Here I determine, with PBEsol calculations in VASP, the biaxial strain in the (001) plane at which MgHgS2 (P-4m2) has an in-plane stress of -0.5 GPa within 0.1 GPa. My calculations cover -2, -1, +1 and +2 % and nothing else.

The run at -2 % comes first and gives -1.0 GPa. So far the result is too low, and more stretching needs more tensile stress. I therefore tried -1 % next and got -0.5 GPa. This result is within the tolerance, which ends the search after two runs.